At what biaxial strain in the (111) plane does NaMnH3 (cubic perovskite) reach a band gap of 2.58 eV, within 0.01 eV? I addressed this with a series of HSE06 calculations in VASP. I took the crystal structures from earlier relaxations performed with PBEsol. Calculations can be carried out only at the following settings: -1.5, -0.75, 0, +0.75 and +1.5 %.

My first run used 0 % and gave a value of 2.54 eV.

With the result below the target and no direction yet known, I tried -1.5 % next, which gave 2.45 eV.

From a linear estimate through the last two points, the target should lie at roughly +0.67 %. I chose +0.75 % as the nearest available setting, which gave 2.56 eV.

The last two runs, joined by a straight line, point to about +1.16 %. At +1.5 %, the closest available setting, I obtained 2.58 eV.

The value at +1.5 %, 2.58 eV, satisfies the target. This required four runs altogether.